For AlN (wurtzite), the strain along [0001] under uniaxial stress is to be found at which the volume per atom comes to 10.49 Å³, with a tolerance of 0.01 Å³. The runs are done with PBE+D2 in Quantum ESPRESSO. Runs can be performed at the following settings only: -2, -1, 0, +1 and +2 %.

A first run at 0 % gives 10.56 Å³. Because stretching a crystal usually gives it more volume, a value that is too high indicates on which side the next setting should lie. The setting -1 % was taken and yielded 10.49 Å³. With this, the target of 10.49 Å³ is met within the tolerance, and the search is ended.